**Search among crystals of space group P3m1 that contain selenium for a target density**

Among 12 crystals of space group P3m1 that contain selenium, the search looks for a density of 8.8 g/cm³, allowing 0.1 g/cm³. Each candidate is calculated separately with rev-vdW-DF2 in VASP 6.6.1.

For each candidate, the mean atomic mass is known in advance. The table lists it.

```
candidate    mean atomic mass (u)
TaWMo2Se8                   99.04
GaInGe2Se5                  80.52
Nb2W2Te7Se                 127.14
NbW3SeS7                    78.98
HfWSe4                     113.04
TaPtTe2Se2                 131.53
TiSn3SeS7                   58.95
MoPbSe4                    103.17
Ga8Te3Se5                   83.46
Ga2Ag2TeSe3                 89.96
PtW3Se3S5                   95.32
Ti2CrSe4S2                  58.64
```

For crystals of space group P3m1 that contain selenium, earlier results link a higher mean atomic mass to a higher density in most cases. Candidates are chosen with this in mind.

The first candidate is Nb2W2Te7Se. Its density comes out as 8.3 g/cm³. The result falls short of the target. Next comes TaPtTe2Se2, whose mean atomic mass is higher at 131.53 u. Result: 8.8 g/cm³. The search ends with this crystal.